Which of these 15 crystals of space group P31m that contain arsenic reaches a lattice parameter a of 7.5084 Å, to within 0.0500 Å? Candidates were calculated one by one, PBEsol in VASP. For guidance, the known mean atomic mass of every candidate is listed below.

| candidate | mean atomic mass (u) |
|---|---|
| In6Sb2As3P | 99 |
| YSc3Ga3In2As9 | 74 |
| In6SbAs5 | 99 |
| Al2Ga3InAs3N3 | 54 |
| AlGa2In3Sb3As3 | 92 |
| Al3Tl3SbAs2P3 | 88 |
| Ga3B2SbAs3N3 | 52 |
| Al6Sb3AsP2 | 55 |
| Al3Ga2BAs6 | 57 |
| Ga6As5N | 67 |
| Al5GaAs6 | 55 |
| Al5InAs6 | 58 |
| Sr3Zn6Sb3As2P | 80 |
| Al6Sb3As2P | 59 |
| Al6SbAs5 | 55 |

Earlier results for crystals of space group P31m that contain arsenic show that those with a higher mean atomic mass mostly have a larger lattice parameter a. That guides the choice here.

I started with Ga3B2SbAs3N3. Result: 6.0343 Å. Since the value is too low, a higher mean atomic mass is needed. In6SbAs5, with 99 u, gives 7.5294 Å. This crystal meets the target within the tolerance. Total: two runs.